This search looks among 9 crystals that contain niobium for a density of 5.956 g/cm³ within 0.090 g/cm³. Each candidate is calculated in turn with PBE in the unnamed code. Each candidate comes with a known mean atomic mass, listed here.

\begin{tabular}{lrr}
\hline
candidate & structure & mean atomic mass (u) \\
\hline
Nb4Si & Pm-3m & 80 \\
NbCuP2 & P-6m2 & 55 \\
RbNbTe2 & P-6m2 & 108 \\
KNb3O & P4/mmm & 67 \\
NbC4 & Im-3m & 28 \\
Hf3NbO2 & P-3m1 & 110 \\
Y3NbO & P6/mmm & 75 \\
KNbO3 & cubic perovskite & 36 \\
Nb2Si2O & P4/mmm & 52 \\
\hline
\end{tabular}

Earlier results for crystals that contain niobium show that those with a higher mean atomic mass mostly have a higher density. This guides the choice among the candidates. For the first candidate, NbC4, the density comes out at 3.905 g/cm³. The value lies below the target. A candidate with a higher mean atomic mass is needed. Nb2Si2O, at 52 u, gives 4.444 g/cm³. Too low. Next is KNb3O, whose mean atomic mass of 67 u is higher, with a result of 6.152 g/cm³. Since the result is above the target, NbCuP2 is chosen next for its lower mean atomic mass of 55 u. Its result is 5.937 g/cm³. With this result the crystal that was looked for has been found.